Cd5SeS4 (R3m): adjusting biaxial strain in the (0001) plane to reach a wanted density

The aim here is a density of 5.061 g/cm³ for Cd5SeS4 (R3m), accurate to 0.005 g/cm³, and the setting to vary is the biaxial strain in the (0001) plane. All runs use PET-OMAD-S in UPET. It is worth stating the constraint explicitly: the only settings available for runs are -1, -0.5, 0, +0.5 and +1 %.

Starting at +0.5 %, we find 5.006 g/cm³. The value so far is too low. Since stretching a crystal usually lowers its density, the next setting should lie on the side this indicates, and so we take −0.5 %, which gives 5.060 g/cm³. This is within the tolerance, and the search is complete after two runs.